We seek, among 10 sheets that contain sulfur, a crystal with an electron affinity of 4.60 eV to within 0.08 eV. Each candidate is calculated in turn with PBEsol, using Quantum ESPRESSO 7.5. The geometries on which these values rest were obtained earlier by relaxation with PBE. Earlier calculations provide the band gap for every candidate, as collected below.

| candidate | band gap (eV) |
|---|---|
| Hf6TeSe10S | 0.5 |
| HfSnS4 | 0.3 |
| ZrSnS4 | 0.2 |
| S3Br | 0.2 |
| Mo3Se2S4 | 1.6 |
| MoS2 | 1.7 |
| In2TeS | 1.3 |
| TiSnS4 | 0.0 |
| GeSn2S6 | 1.2 |
| TiSeS | 0.3 |

Earlier results for sheets that contain sulfur show that those with a larger band gap mostly have a smaller electron affinity. This guides the choice among the candidates. The first candidate is ZrSnS4, whose electron affinity comes out as 6.36 eV. Being too high, this points towards a larger band gap. The candidate Mo3Se2S4, with a band gap of 1.6 eV, gives 4.15 eV. A linear estimate through the last two points gives a band gap of about 1.3 eV for the target. The remaining candidate closest to this is In2TeS, with 1.3 eV, and the calculation gives 4.45 eV. Taking the last two results as lying on a straight line, one expects the target near a band gap of 1.2 eV. We therefore calculate GeSn2S6, whose band gap of 1.2 eV is the closest left, and obtain 5.49 eV. With the value of 4.45 eV for In2TeS as the nearest result, the search has reached its end. What has been computed so far, read together with the rule that shaped the search, requires a band gap between 1.2 eV and 1.3 eV. Among the candidates still untried, none has a band gap in that range.